Finding the share of Zn replaced by Cd at which Mg2Zn4Se5S (P3m1) reaches a target mean nearest-neighbour distance

The goal is a mean nearest-neighbour distance of 2.475 Å for Mg2Zn4Se5S (P3m1), within 0.007 Å, by adjusting the share of Zn replaced by Cd. The runs below were done with PET-OMAD-S in UPET. The set of settings is fixed at 0, 25, 50, 75 and 100 %, and runs outside that set are not possible.

The first run, at 0 %, gives 2.438 Å. At an end of the range, the first value was too low. There is nothing further out to try, so the search steps inward to 50 %, where the value is 2.507 Å. A linear estimate based on the last two runs suggests 27 %. The closest setting is 25 %, and the calculation there gives 2.478 Å. That counts as a match for the target, and the search is finished after three runs.